**Setting the biaxial strain in the (001) plane to reach a chosen density of states at the Fermi level in TiNi (P4/nmm)**

We want to find the biaxial strain in the (001) plane at which the density of states at the Fermi level of TiNi (P4/nmm) reaches 1.191 states/eV per atom, within 0.020 states/eV per atom. We answer this with calculations using r2SCAN in VASP. The crystal structures were relaxed with PBEsol before these calculations. The runs are limited to 0, +1, +2 and +3 %.

We begin with a run at 0 %. It gives 1.086 states/eV per atom. The search started at one end of the range, and the result was too low. That leaves only the settings on one side. I chose +2 % for the next run. The result was 1.293 states/eV per atom. From the last two runs, a straight line puts the target near +1.0 %. We use +1 %, which is nearest. This gives 1.180 states/eV per atom. This is within the tolerance of the target, so the search ends.